**A search among crystals that contain caesium for a chosen maximum zone-centre phonon frequency without LO shift**

Among 12 crystals that contain caesium, I looked for one with a maximum zone-centre phonon frequency without LO shift of 109.70 cm⁻¹, within 7.00 cm⁻¹, calculating the maximum zone-centre phonon frequency without LO shift with PET-OMAD-S in UPET for one candidate at a time.

The known values of mean atomic mass for the candidates are these:

```
candidate,mean atomic mass (u)
Cs3AuSe (P6_3/mmc),134.9
CsKMgSe2 (P-4m2),70.9
Cs2Pb2Br3Cl3 (P-4m2),102.6
CsRbSiI5Br (Imm2),106.8
Cs2CuAsBr6 (P4/mmm),88.4
CsAg2SbTe4 (I-42m),122.6
Cs2IBr (P4/mmm),118.2
CsI (rock salt),129.9
Cs3I2Br (P4/mmm),122.1
Cs2Sn2BrCl5 (Cmmm),76.0
CsSnI2Cl (Pmmm),108.2
Cs2AgBiI6 (P4/mmm),134.4
```

For crystals that contain caesium, earlier results indicate that the maximum zone-centre phonon frequency without LO shift is mostly lower where the mean atomic mass is higher. The choice of candidates followed this.

The first calculation, for CsI, gave 57.67 cm⁻¹. Since this falls short of the target, I turned to a crystal with a lower mean atomic mass, namely Cs2IBr (118.2 u), and obtained 76.15 cm⁻¹. A straight line through the last two results puts the target at a mean atomic mass of about 97.0 u. Of the candidates left, Cs2Pb2Br3Cl3 comes nearest, at 102.6 u, and it gave 214.40 cm⁻¹. A linear estimate from the last two results gives a mean atomic mass of about 114.4 u. The closest remaining candidate is CsSnI2Cl, with 108.2 u, which gave 115.83 cm⁻¹. This crystal is therefore the one sought, found after four runs.